The aim is to find, among 12 crystals that contain sodium, a crystal whose band gap is 1.3 eV within 0.2 eV. We use PBEsol in FLEUR MaX-R8.1 and calculate one candidate at a time. Below, each candidate is shown with its mean atomic mass, which is known beforehand.

| candidate | structure | mean atomic mass (u) |
|---|---|---|
| Na2CdSe2 | Ibam | 63 |
| NaBi | P4/mmm | 116 |
| NaZnSb | P4/nmm | 70 |
| NaAgBrCl | R3m | 62 |
| NaLi3Br4 | Pm-3m | 45 |
| NaF | rock salt | 21 |
| CsRbNaScF6 | F-43m | 40 |
| NaNbS2 | P6_3/mmc | 45 |
| NaTaO3 | Fd-3m | 50 |
| Na2Au2TeSe | P4mm | 108 |
| Na2Li | P-3m1 | 18 |
| Na2BrCl | P4/mmm | 40 |

In earlier results for crystals that contain sodium, a higher mean atomic mass usually came with a smaller band gap. The search makes use of this.

For Na2Au2TeSe, the first candidate, the band gap is 0.0 eV. Too low, so we pick a lower mean atomic mass. For NaZnSb, with 70 u, we get 0.0 eV. The result is below the target. Next is NaAgBrCl, with a lower mean atomic mass of 62 u, which gives 2.1 eV. A straight line through the last two results puts the target at a mean atomic mass of about 65 u. Of the crystals left, Na2CdSe2 comes nearest, at 63 u, and gives 1.3 eV. So this is the crystal that matches the target of 1.3 eV, and the search ends.